## Searching crystals that contain lanthanum for a target maximum zone-centre phonon frequency without LO shift

Which of 13 crystals that contain lanthanum has a maximum zone-centre phonon frequency without LO shift of 431 cm⁻¹, to within 20 cm⁻¹? We calculate the maximum zone-centre phonon frequency without LO shift one candidate at a time with PBEsol in VASP 6.6.1.

For guidance, the table below gives the known mean atomic mass of each candidate.

```
candidate  structure  mean atomic mass (u)
LaRhSi3         I4mm                 65.22
LaNi2Ge2      I4/mmm                 80.31
NaLaTi2O6     P4/mmm                 35.36
La2ZnSiO6     P4/mmm                 46.73
LaSi            Pnma                 83.50
LaSeF       P6_3/mmc                 78.96
NaLaTe2         R-3m                104.27
LaO        rock salt                 77.45
Ba2LaVO6        C2/m                 56.05
LaFe2P2       I4/mmm                 62.51
LaYO3          P-3m1                 55.16
LaNbO4          C2/c                 49.30
La2TeS2       I4/mmm                 93.91
```

In earlier results for crystals that contain lanthanum, a higher mean atomic mass usually came with a lower maximum zone-centre phonon frequency without LO shift. The search makes use of this.

Our first choice is Ba2LaVO6, with a result of 746 cm⁻¹. The result is above the target. Next is LaSi, with a higher mean atomic mass of 83.50 u, which gives 319 cm⁻¹. A linear estimate from the last two results places the target near a mean atomic mass of 76.30 u. The closest remaining candidate is LaO, with 77.45 u. It gives 347 cm⁻¹. From the last two results, a linear estimate suggests a mean atomic mass of about 59.30 u. We take LaFe2P2, the nearest remaining crystal at 62.51 u, and get 433 cm⁻¹. This crystal is the one we were looking for.